### Search over biaxial strain in the (100) plane for a target density of Zr2HfTiSi4 (Pm)

I searched for the biaxial strain in the (100) plane that gave Zr2HfTiSi4 (Pm) a density of 6.378 g/cm³ within 0.010 g/cm³, calculating each setting with MACE-MPA-0 in MACE 0.3.16. I was limited to runs at 0, +0.8, +1.6 and +2.4 %, so no intermediate settings were tried.

I started at 0 %, which gave 6.447 g/cm³. Since stretching a crystal usually lowers its density and the current value was too high, the next run went to +0.8 %. That run gave 6.372 g/cm³. The result was within the tolerance, which ended the search after two runs. Between the runs, an interpolation put the exact value of 6.378 g/cm³ at around +0.736 %.